Tuning the band gap of SrGe2PbO6 (Fm-3m) by strain along [111] under uniaxial stress

Which strain along [111] under uniaxial stress gives SrGe2PbO6 (Fm-3m) a band gap of 1.15 eV, within 0.01 eV? Runs with HSE06 in VASP 6.6.1 settle it. Runs are possible only at the following settings: -1.5, -0.75, 0, +0.75 and +1.5 %.

Starting at 0 % gives 1.25 eV. The result is too high, and a single run cannot tell which way to move. At +0.75 % it is 1.20 eV. The last two results, joined by a straight line, hit the target at about +1.50 %. A run at +1.5 %, the nearest setting, gives 1.15 eV. The result lies within the tolerance, so no further run is needed.